# Pressure required for a target band gap in H2C4SN (P2_1/c)

The question is which pressure brings the band gap of H2C4SN (P2_1/c) to 3.39 eV, within 0.03 eV. Calculations with HSE06+D3(BJ) in VASP answer it. Structures: relaxed with r2SCAN+D3(BJ) prior to these calculations. The available settings are limited to 0, 2, 4 and 6 GPa.

At 0 GPa the result is 3.77 eV.

Run one sat at the edge of the available settings and came out too high. With one side left to search, 2 GPa is next. Result: 3.58 eV.

A straight line through the last two runs reaches the target at about 4.0 GPa. The nearest available setting, 4 GPa, gives 3.40 eV.

This is within tolerance. The search ends.

The following table lists each of the runs above in the order in which they were carried out.

```
pressure (GPa)  band gap (eV)
0                        3.77
2                        3.58
4                        3.40
```